We search among 14 crystals of four elements for one whose effective electron mass equals 0.65 mₑ to within 0.05 mₑ. Each candidate is calculated in turn, using PBEsol in VASP 6.6.1.

The table below lists, for each candidate, the band gap obtained in earlier calculations.

| candidate | band gap (eV) |
|---|---|
| KYHf2O6 (P4/mmm) | 3.021 |
| ZnAlAsS (R3m) | 1.159 |
| LaY2ScO6 (P3m1) | 3.515 |
| KLaGeO4 (P4/nmm) | 1.639 |
| BeCd2Te2Se (I-4m2) | 0.945 |
| AlGa2In2N5 (R3m) | 0.473 |
| SiGe2SnO8 (P2/m) | 1.718 |
| Zr2HfPb3S9 (P3m1) | 0.572 |
| MgAl4SnO8 (C2/m) | 0.480 |
| TaNbAs2O8 (Pm) | 1.843 |
| Mg2Zn9SnO12 (P31m) | 0.384 |
| BaMgSn2O6 (P4/mmm) | 1.260 |
| YScSi2O7 (C2/c) | 4.497 |
| Na4TeSeO6 (P3) | 3.467 |

Since earlier results for crystals of four elements show that a larger band gap mostly goes with a larger effective electron mass, the band gap of each candidate serves as a guide in choosing which one to try.

1. Taking Zr2HfPb3S9 first, we obtain 1.10 mₑ.
2. Because the last value is too high, the next candidate should have a smaller band gap. AlGa2In2N5, at 0.473 eV, is chosen and yields 0.09 mₑ.
3. Since the value lies below the target, we turn to a crystal with a larger band gap, namely MgAl4SnO8 with 0.480 eV, and obtain 0.64 mₑ.

This is within the tolerance around the target of 0.65 mₑ, so the crystal sought has been found.